For Si3Ge2Sn (P3m1), we searched for the biaxial strain in the (0001) plane at which the volume per atom equals 24.325 Å³ to within 0.020 Å³, using GFN1-xTB as implemented in tblite. Only the settings -0.5, 0, +0.5 and +1 % are accessible in these calculations.

At -0.5 %, the first calculation yields 24.158 Å³. At this point the value is too low. It is known that stretching a crystal usually gives it more volume. Following this, we chose +0.5 %, which gives 24.477 Å³. The linear estimate based on the last two runs is about +0.02 %. At 0 %, the nearest setting available, the result is 24.317 Å³. At 0 %, the result of 24.317 Å³ lies within the tolerance, and the search ends after three runs.